The aim is to find, among 15 crystals with the spinel structure, a crystal whose formation energy equals −2.3872 eV/atom to within 0.1000 eV/atom. Candidates are evaluated successively by SevenNet-l3i5 calculations with SevenNet 0.13.0.

Previously calculated values of the mean nearest-neighbour distance are available for all candidates and are reported in the table that follows.

| candidate | mean nearest-neighbour distance (Å) |
|---|---|
| Cd2SiO4 | 1.8682 |
| ZnGa2O4 | 2.0084 |
| FeNi2S4 | 2.1650 |
| Mn2CdS4 | 2.4719 |
| Cr2CdS4 | 2.4400 |
| ZnAl2Se4 | 2.5153 |
| Zn2SnO4 | 2.0419 |
| CdAl2O4 | 1.9851 |
| Li2ZnCl4 | 2.3904 |
| LiTi2O4 | 2.0163 |
| MgAl2Se4 | 2.5728 |
| Mn2ZnS4 | 2.3326 |
| Ga2CdO4 | 2.0588 |
| Mn2NiTe4 | 2.5381 |
| MgAl2O4 | 1.9412 |

Among crystals with the spinel structure, previous calculations indicate that a larger mean nearest-neighbour distance generally accompanies a higher formation energy, and the selection is made accordingly.

The first candidate is Mn2CdS4, with a calculated formation energy of −0.5686 eV/atom. This result is too high, so a crystal with a smaller mean nearest-neighbour distance is chosen next: MgAl2O4, with a mean nearest-neighbour distance of 1.9412 Å. It gives −2.9832 eV/atom. Drawing a straight line through the last two points, the target corresponds to a mean nearest-neighbour distance near 2.0722 Å. Of those left, Ga2CdO4 is closest at 2.0588 Å, and its result is −1.6363 eV/atom. A linear estimate places the target at a mean nearest-neighbour distance of about 1.9932 Å. Among the candidates still available, CdAl2O4 (1.9851 Å) lies nearest and returns −2.4362 eV/atom. Its result meets the target of −2.3872 eV/atom, so this is the crystal that was looked for.